Among 8 crystals of space group Cmmm that contain oxygen, I searched for the one whose band gap is 1.618 eV, with a tolerance of 0.030 eV. I calculated the band gap for each candidate in turn using AM05 in VASP 6.6.1.

From earlier calculations, I already knew the mean nearest-neighbour distance of each candidate. These values are listed here:

| candidate | mean nearest-neighbour distance (Å) |
|---|---|
| HfTiSi2O8 | 1.837 |
| TiSiGe2O8 | 1.845 |
| SiGe2SnO8 | 1.865 |
| ScNbO4 | 2.009 |
| ZrSiGe2O8 | 1.871 |
| HfSiO4 | 1.848 |
| HfSiGe2O8 | 1.869 |
| TiSiO4 | 1.826 |

Since earlier results for crystals of space group Cmmm that contain oxygen show that a larger mean nearest-neighbour distance mostly means a larger band gap, I used the mean nearest-neighbour distance to decide where to look next.

I started with HfSiGe2O8, which gave 2.203 eV. This was too high, so I chose a crystal with a smaller mean nearest-neighbour distance next: TiSiO4, whose mean nearest-neighbour distance is 1.826 Å. It gave 1.058 eV. A linear estimate from the last two results pointed to a mean nearest-neighbour distance of about 1.847 Å. I picked HfSiO4, with 1.848 Å, as the closest remaining crystal and obtained 1.825 eV. I drew a straight line through my last two results, which reaches the target at a mean nearest-neighbour distance of roughly 1.842 Å. I therefore chose TiSiGe2O8, whose mean nearest-neighbour distance is 1.845 Å, and got 1.616 eV. So this is the crystal I was searching for, and I stopped at this point.